The biaxial strain in the (010) plane required for a target mean nearest-neighbour distance in Si4Ge5Sn (Cm)

To locate the biaxial strain in the (010) plane that brings the mean nearest-neighbour distance of Si4Ge5Sn (Cm) to 2.479 Å (tolerance 0.002 Å), we carried out a series of GFN1-xTB calculations with tblite 0.8.0. Calculations are available only at the following settings: 0, +1.2, +2.4 and +3.6 %.

At 0 %, the calculation gives 2.465 Å. Because stretching a crystal usually moves its atoms apart, a value that is too low indicates on which side the target lies. The next run was therefore made at +2.4 % and yielded 2.488 Å. A linear estimate from the last two results places the target near +1.5 %. At the closest available setting, +1.2 %, we obtain 2.478 Å. This agrees with the target of 2.479 Å within the tolerance, and the search ends after three runs.